The biaxial strain in the (0001) plane at which the volume per atom of LiAlO2 (R-3m) attains 8.280 Å³, within 0.030 Å³, was located by means of rSCAN calculations in VASP. Runs are available at -2.4, -1.2, 0, +1.2 and +2.4 % and at no other settings.

The first calculation, at 0 %, gave 7.931 Å³.

The next setting, +2.4 %, was selected on physical grounds: the value so far was too low, and stretching a crystal usually gives it more volume. This run gave 8.271 Å³.

With this value inside the tolerance, the search was concluded.